## Finding the strain along [100] under uniaxial stress that gives TiNb3Ru4 (Cmmm) a chosen transverse strain

For TiNb3Ru4 (Cmmm), the transverse strain should reach -0.7 %, within 0.1 %. The task is to find the strain along [100] under uniaxial stress at which this happens. Each run is a PBE calculation in VASP 6.6.1. We were limited to runs at -2, -1, +1 and +2 %.

I started at -1 %. This gives 0.4 %. So far the result is too high. Since a crystal that is stretched in one direction usually shrinks across it, the next setting should be +1 %. The run with +1 % gives -0.4 %. I drew a straight line through the last two results. It meets the target at about +1.7 %. The nearest setting is +2 %, which gives -0.7 %. The target of -0.7 % is met within the tolerance. The search took three runs.